We look for the biaxial strain in the (001) plane at which Bi (Cmce) has a volume per atom of 30.345 Å³, within 0.060 Å³. The runs use PBEsol in VASP. Runs can be carried out at -1.6, -0.8, 0, +0.8 and +1.6 % and at no other setting.

At 0 %, the first run yields 30.858 Å³.

With the value too high, the next setting is chosen on the side indicated by physics: stretching a crystal usually gives it more volume. This gives -0.8 %, with the result 30.598 Å³.

A straight line through the last two runs reaches the target at about -1.58 %. The nearest available setting is -1.6 %, which gives 30.352 Å³.

The deviation from the target 30.345 Å³ is within the tolerance. The search ends here.